Which of 10 crystals that contain hydrogen has a band gap of 1.917 eV within 0.200 eV? Candidates are calculated one after the other with PBE+D3(BJ) in VASP.

Values of formation energy for each candidate, from earlier calculations, are listed below.

\begin{tabular}{lr}
\hline
candidate & formation energy (eV/atom) \\
\hline
H2O (C222\_1) & -1.048 \\
AsHS3 (R-3) & 0.174 \\
TaVH2S6 (R3) & -0.477 \\
KBH8O7 (P-1) & -1.279 \\
LuAuH2F2 (R3m) & -1.502 \\
KP2HO6 (R32) & -1.052 \\
ScH4NF4 (I4/mcm) & -2.129 \\
InH4NF4 (I4/mcm) & -1.554 \\
Li2TeH2O (Pm) & -0.961 \\
NaP2HO6 (R32) & -1.330 \\
\hline
\end{tabular}

For crystals that contain hydrogen, earlier results indicate that a higher formation energy mostly goes with a smaller band gap. The next candidate is chosen on this basis.

1. Starting with TaVH2S6, the result is 0.000 eV.
2. Below target. Next is Li2TeH2O, with a lower formation energy (−0.961 eV/atom). Result: 0.301 eV.
3. Too low. Moving to a lower formation energy, the next run is NaP2HO6 (formation energy −1.330 eV/atom), with a result of 1.782 eV.

With this result the target of 1.917 eV is met. This is the crystal sought.